The search concerned 12 crystals that contain indium. A volume per atom of 21.7 Å³, with a tolerance of 0.8 Å³, was to be found, and the candidates were calculated one at a time at the PBE level with VASP.

The following table lists the candidates together with their known mean atomic mass.

```
candidate,mean atomic mass (u)
AlGaIn4P6 (Pm),62
GaIn4Sb5 (Imm2),114
InGeSbS4 (I-4m2),62
AlGa2In2As5 (Cm),77
Ga4InN5 (Imm2),46
In8Fe3Ni2 (I-42m),93
ZnIn2S4 (I-4),60
GaIn4N5 (R-3m),60
InCuSn (P3m1),99
Mg10Al3In (Cm),31
Sc4In3N7 (R-3m),44
InCuTe2 (P-4m2),108
```

The selection is guided by earlier results for crystals that contain indium, in which a higher mean atomic mass mostly went with a larger volume per atom.

The search was started with GaIn4N5. Its volume per atom was found to be 12.4 Å³.

Since the last result was too low, a candidate with a higher mean atomic mass was taken. For In8Fe3Ni2 (93 u), 19.1 Å³ was obtained.

A linear estimate from the last two results placed the target at a mean atomic mass of about 106 u. The nearest candidate left was InCuTe2 (108 u), which gave 31.3 Å³.

A linear estimate from the last two results indicated a mean atomic mass of about 96 u. The nearest remaining candidate, InCuSn (99 u), yielded 22.1 Å³.

This crystal meets the tolerance and is recorded as the result of the search, which required four runs.